### Screening crystals that contain iodine by volume per atom

Target: a volume per atom of 31.43 Å³, within 1.00 Å³, among 14 crystals that contain iodine. Candidates were calculated one by one with MACE-MPA-0 in MACE 0.3.16.

The candidates with their known mean atomic mass:

```
candidate            structure  mean atomic mass (u)
K2AgI3                   P-3m1                    94
K2CuSbI6                 Fm-3m                   102
Na3CuI4                   R-3m                    80
Cs4TiSnI12                R-3m                   123
In2Tl2IBr2Cl              P4mm                   120
BaSr3I4O2                   Cm                    94
ScPbSe2I                 I-4m2                   107
CsRbICl                   P4mm                    95
LiCrAsI                   P3m1                    65
InPbI3                    Cmcm                   141
Pd8PI                      P-4                   101
CsKINO8                  I-4m2                    37
CsTlI3        cubic perovskite                   144
Rb3KSn2I12                  P1                   114
```

Going by earlier results for crystals that contain iodine, candidates with a higher mean atomic mass should mostly have a larger volume per atom, so the choice is made on that basis.

The first candidate is K2CuSbI6, with a volume per atom of 40.67 Å³. The result is above the target, so we moved to LiCrAsI, whose mean atomic mass is lower at 65 u. It gives 22.43 Å³. The last two results, taken on a straight line, point to a mean atomic mass near 83 u. Next is Na3CuI4, closest at 80 u. It gives 31.44 Å³. So this is the one, and the search is complete after three runs.